**Screening crystals that contain phosphorus for a specified longitudinal speed of sound**

Find, among 16 crystals that contain phosphorus, one with a longitudinal speed of sound of 4.2 km/s within 0.2 km/s. Each candidate is calculated in turn with PET-OMat-S in UPET. Start from mean nearest-neighbour distance, known for each candidate from earlier calculations.

| candidate | structure | mean nearest-neighbour distance (Å) |
|---|---|---|
| In4As3P | R3m | 2.6411 |
| Ga5InP6 | P3m1 | 2.3935 |
| Ga2AsP | R3m | 2.4111 |
| Th3YP8 | Pm | 2.7403 |
| Al3SbAsP | Imm2 | 2.4889 |
| ZnSnAsP | Cc | 2.4621 |
| MoP | NiAs type | 2.4634 |
| Ti3Mn3InP | Amm2 | 2.5173 |
| Ag3PTe4 | I-42m | 2.6437 |
| Al2AsP | P3m1 | 2.4129 |
| CuPTe2 | R-3m | 2.7879 |
| Al4AsP2N | Pm | 2.1711 |
| In7AsP6 | R3m | 2.5854 |
| BaHfPCl | R3m | 2.7684 |
| B3PN2 | I-4m2 | 1.6743 |
| AlB3As2P2 | Cm | 2.0719 |

Earlier results for crystals that contain phosphorus show that a larger mean nearest-neighbour distance mostly goes with a lower longitudinal speed of sound. This guides the choice.

We start with Al3SbAsP: 5.7 km/s.

Since the value is too high, Ag3PTe4 follows, its mean nearest-neighbour distance being larger at 2.6437 Å. It yields 3.1 km/s.

A linear estimate places the target at about 2.5782 Å in mean nearest-neighbour distance. Of the remaining crystals, In7AsP6 (2.5854 Å) is nearest. Result: 4.5 km/s.

To bring the value down, we choose a larger mean nearest-neighbour distance. In4As3P has 2.6411 Å and gives 4.1 km/s.

Its value matches 4.2 km/s within the tolerance, so this is the crystal looked for.